Calculations with PBE in ABINIT are used to determine the share of Li replaced by Na at which Li2O (antifluorite) attains a volume per atom of 9.26 Å³, to within 0.30 Å³. At our disposal are runs at the settings 0, 12.5, 62.5, 87.5 and 100 % and at no others, and it is within this set that the answer has to be found.

The first run, at 62.5 %, gives 12.65 Å³. This is too high, and since a single run does not show which way to go, a second run is made at 100 %. It gives 14.81 Å³.

A linear estimate from the last two results places the target at about 4 %, so the next run is made at 0 %, the closest setting available, and gives 8.28 Å³. Drawing a straight line through the last two points, one expects the target near 15 %. The run at 12.5 %, the nearest setting to this, yields 9.19 Å³. That is close enough to 9.26 Å³, so no further run is needed.